# Searching over the pressure for a target lattice parameter c in Nb4VC5 (R-3m)

The task is to find the pressure at which Nb4VC5 (R-3m) has a lattice parameter c of 37.71 Å, allowing a deviation of 0.01 Å. To do so, we perform calculations with PBEsol in the unnamed code. In the present case, a calculation can be run at 0, 2, 4 and 6 GPa only.

At 0 GPa, the calculated value is 37.86 Å.

The current value is too high. From physics we expect the following: pressure usually shortens the lattice parameters. Following this, we continue with 2 GPa and obtain 37.78 Å.

If we draw a straight line through the last two runs, it meets the target at roughly 3.8 GPa. We therefore take the nearest available setting, 4 GPa, and obtain 37.70 Å.

The result meets the target of 37.71 Å within the tolerance, and no further runs are needed.